**A search among crystals of space group P3m1 that contain carbon for a chosen elastic constant C13**

The search covered 11 crystals of space group P3m1 that contain carbon, and the aim was an elastic constant C13 of 75.5 GPa, within 7.0 GPa. The elastic constant C13 was obtained for each candidate in turn with PET-OMAD-S in UPET 0.3.1.

The table below lists the formation energy of the candidates, taken from earlier calculations.

| candidate | formation energy (eV/atom) |
|---|---|
| HfNb3Si2C6 | 0.0165 |
| Zr2Si4Ge3C3 | 0.0715 |
| Ta2W3C2N3 | -0.6871 |
| ZrSi7C8 | -0.1639 |
| Nb2WCN2 | -0.8995 |
| TaNb5CN5 | -1.1041 |
| Ta4VWC6 | -0.5014 |
| TiGeSnC | 0.4483 |
| TiTaNb2C2 | -0.6164 |
| Si7SnC8 | -0.0662 |
| TaV2WCN3 | -0.8320 |

Previous results had indicated that, among crystals of space group P3m1 that contain carbon, a higher formation energy usually meant a lower elastic constant C13, and candidates were chosen with this in view. The first crystal calculated was TiTaNb2C2. Its elastic constant C13 came out at 105.2 GPa. This was too high, so a crystal with a higher formation energy was taken next: Ta4VWC6, whose formation energy was -0.5014 eV/atom. It gave 234.8 GPa. Against expectation, the result for Ta4VWC6 lay further from the target, showing that the formation energy was not all that counted. Further candidates followed. Since the result was too high, the search moved to TiGeSnC, a crystal with a higher formation energy of 0.4483 eV/atom. Its value was 73.4 GPa. This result met the target of 75.5 GPa within the tolerance, so the crystal sought had been identified after three runs.